Target: a volume per atom of 11.87 Å³, within 0.30 Å³, among 9 crystals that contain niobium. Each candidate is calculated separately with PET-OMat-S in UPET 0.3.1.

Each candidate is listed with its mean atomic mass, which is already known.

\begin{tabular}{lrr}
\hline
candidate & structure & mean atomic mass (u) \\
\hline
Nb3VWC5 & R3m & 57.4 \\
Hf2TiNbN4 & Pmmm & 69.2 \\
ZrNbCrN3 & I4mm & 46.4 \\
CsNaNbSe2 & P3m1 & 81.3 \\
TiNbPb2O6 & P4/mmm & 65.1 \\
Zr2NbCN2 & I4mm & 52.6 \\
Nb3V & Pmma & 82.4 \\
TaNbMo2 & Pmmm & 116.4 \\
Zr4NbN5 & Immm & 52.8 \\
\hline
\end{tabular}

The selection uses a trend seen in earlier results for crystals that contain niobium: a higher mean atomic mass mostly comes with a larger volume per atom.

Starting with ZrNbCrN3 gives 10.88 Å³. Below target, so the next choice is Zr2NbCN2, with a higher mean atomic mass of 52.6 u. It yields 12.04 Å³. This crystal satisfies the tolerance for the target value 11.87 Å³, which ends the search after two runs.